# Candidates from films that contain indium with a prescribed surface energy

Which of 8 films that contain indium has a surface energy of 1.40 J/m² within 0.06 J/m²? To answer this, candidates were calculated one after another using SevenNet-l3i5 as implemented in SevenNet.

Earlier calculations provide the mean nearest-neighbour distance for every candidate. These values are collected in the following table.

<table>
<tr><th>candidate</th><th>crystal structure</th><th>film</th><th>mean nearest-neighbour distance (Å)</th></tr>
<tr><td>In3SbAsP(11-20)</td><td>P3m1</td><td>4.4 Å</td><td>2.644</td></tr>
<tr><td>AlGaInN3(100)</td><td>P2_1</td><td>14.7 Å</td><td>1.946</td></tr>
<tr><td>GaInAs2(11-20)</td><td>P3m1</td><td>8.4 Å</td><td>2.515</td></tr>
<tr><td>Cr2In(110)</td><td>I4/mmm</td><td>4.3 Å</td><td>2.426</td></tr>
<tr><td>Sc2Al2InN5(100)</td><td>C2/m</td><td>8.8 Å</td><td>2.022</td></tr>
<tr><td>YGaIn2N4(010)</td><td>Cm</td><td>7.1 Å</td><td>2.033</td></tr>
<tr><td>Hf2In2O7(010)</td><td>C2/m</td><td>13.5 Å</td><td>2.001</td></tr>
<tr><td>GaInSbP(11-20)</td><td>P3m1</td><td>4.3 Å</td><td>2.461</td></tr>
</table>

Previous results for films that contain indium show a general tendency for the surface energy to be lower when the mean nearest-neighbour distance is larger, and candidates were chosen with this in mind.

The calculation for YGaIn2N4(010), the first candidate, gives 1.01 J/m². Being below the target, this result points to a smaller mean nearest-neighbour distance. AlGaInN3(100), with 1.946 Å, was therefore calculated next and gives 1.41 J/m². This crystal meets the requirement, and no further candidates were examined.